For a set of 10 films that contain tantalum, the task is to find one with an ionisation energy of 7.16 eV, within 0.20 eV. Candidates are calculated one by one with PBEsol in VASP.

Earlier calculations give the following values of mean nearest-neighbour distance for the candidates.

| candidate | crystal structure | film | mean nearest-neighbour distance (Å) |
|---|---|---|---|
| LiTaO2(11-20) | P6_3/mmc | 7.2 Å | 1.98 |
| Ba2TaBiO6(010) | C2/m | 12.1 Å | 2.13 |
| BaTa2O6(100) | Pbam | 9.1 Å | 2.00 |
| MgTaNbO6(100) | P-42_1m | 7.1 Å | 1.91 |
| TaAlO4(100) | C2/m | 5.8 Å | 1.84 |
| Ti3Ta2O10(001) | – | 7 Å, Ta at the surface | 1.90 |
| Li2TaSbO6(11-20) | R-3 | 10.3 Å | 1.93 |
| TaNbO5(010) | P2_1/m | 7.7 Å | 1.87 |
| Ta2SbN5(001) | – | 10 Å, Sb at the surface | 1.97 |
| TaVCdO6(010) | Cm | 5.5 Å | 1.82 |

For films that contain tantalum, earlier results show that a larger mean nearest-neighbour distance mostly goes with a lower ionisation energy, and the choice of candidates followed this trend.

For the first candidate, MgTaNbO6(100), the result is 7.94 eV. This is too high, so a crystal with a larger mean nearest-neighbour distance is next: Ta2SbN5(001), whose mean nearest-neighbour distance is 1.97 Å. It gives 5.03 eV. A linear estimate from the last two results points to a mean nearest-neighbour distance of about 1.93 Å. The closest remaining candidate is Li2TaSbO6(11-20), with 1.93 Å, which gives 7.16 eV. This crystal is therefore the one the search was looking for.